My aim in this section is to find the biaxial strain in the (001) plane at which ScGaN2 (Cm) attains a density of 4.902 g/cm³, to within 0.007 g/cm³. The calculations were done with LDA, using VASP. The available data are limited to the settings -2.25, -1.5, -0.75 and 0 %.

The run at -0.75 %, with which I began, gives 4.954 g/cm³. The search has so far produced a value that is too high. As stretching a crystal usually lowers its density, the setting to try next is 0 %. Its result is 4.906 g/cm³. The search ends at 0 % with 4.906 g/cm³, within tolerance of the target, after two runs.